## Finding a crystal with a chosen band gap among crystals that contain osmium

This entry searches 10 crystals that contain osmium for a band gap of 3.815 eV. A deviation of 0.100 eV is accepted. Each candidate is calculated in turn with r2SCAN in Quantum ESPRESSO 7.5. The crystal structures had been relaxed beforehand with PBEsol.

The following table lists each candidate with its mean atomic mass.

| candidate | structure | mean atomic mass (u) |
|---|---|---|
| Ba2OsH6 | Fm-3m | 52.3 |
| Ba2CaOsO6 | Fm-3m | 60.1 |
| OsSi | P6_3/mmc | 109.2 |
| Li2TaOsS6 | R3 | 57.7 |
| OsB2 | P6_3/mmc | 70.6 |
| OsSi | NiAs type | 109.2 |
| Sr2OsH6 | Fm-3m | 41.3 |
| Ca2OsH6 | Fm-3m | 30.7 |
| OsSi | P2_13 | 109.2 |
| Mg2OsH6 | Fm-3m | 27.2 |

For crystals that contain osmium, the mean atomic mass and the band gap tend to move in opposite directions. A higher mean atomic mass usually means a smaller band gap. The search uses this pattern.

First, OsSi (P2_13) is calculated. It gives 0.627 eV. This is below the target. The next candidate should have a lower mean atomic mass. The choice is Sr2OsH6 (41.3 u), which gives 2.797 eV. A result that is too low calls for a lower mean atomic mass. The candidate Mg2OsH6 has 27.2 u. It yields 3.778 eV. This crystal meets the target of 3.815 eV. The search ends here.